Finding the strain along [100] under uniaxial stress that sets the volume per atom of Ba2Al4AsP3 (P2_1)

Which strain along [100] under uniaxial stress gives Ba2Al4AsP3 (P2_1) a volume per atom of 25.052 Å³, within 0.005 Å³? Runs with PBE in GPAW are used to find it. Runs are available only at -1.5, -1, -0.5 and 0 %.

The first run, at 0 %, gives 25.124 Å³. So far the result is too high. Because stretching a crystal usually gives it more volume, the search moved to -0.5 %. That run gave 25.089 Å³. The last two runs, joined by a straight line, point to about -1.03 %. The next run is at -1 %, the nearest setting. It gives 25.055 Å³. No further runs are needed. The tolerance is met.